Among 11 crystals that contain gallium, we seek one with a longitudinal speed of sound of 6.9 km/s, allowing a deviation of 0.1 km/s. Each candidate is calculated separately with MACE-MPA-0, using MACE 0.3.16. The table below shows the mean nearest-neighbour distance of every candidate, as known from earlier calculations.

| candidate | mean nearest-neighbour distance (Å) |
|---|---|
| GaSn11 (Cm) | 3.020 |
| Li2Ga2CdSn (R3m) | 2.732 |
| Ga2In3P5 (Imm2) | 2.458 |
| AlGaInSb2As (C2) | 2.602 |
| Al2Ga2SbAs3 (Pm) | 2.502 |
| AlGaInN3 (P3m1) | 1.955 |
| Al3Ga2InP6 (P31m) | 2.399 |
| ScZrGa2 (Pmmm) | 2.949 |
| TiGa (P4/mmm) | 2.811 |
| Y3ScGaInN6 (Cm) | 2.258 |
| Ga2SbAs (P-4m2) | 2.559 |

Earlier results for crystals that contain gallium show that those with a larger mean nearest-neighbour distance mostly have a lower longitudinal speed of sound, and this guided the choice of candidates.

The search starts with Y3ScGaInN6, whose longitudinal speed of sound comes out at 5.7 km/s.

To bring the value up, the search turns to AlGaInN3, which has a smaller mean nearest-neighbour distance of 1.955 Å. Its result is 6.9 km/s.

This crystal is the one that was looked for, and the search stopped here.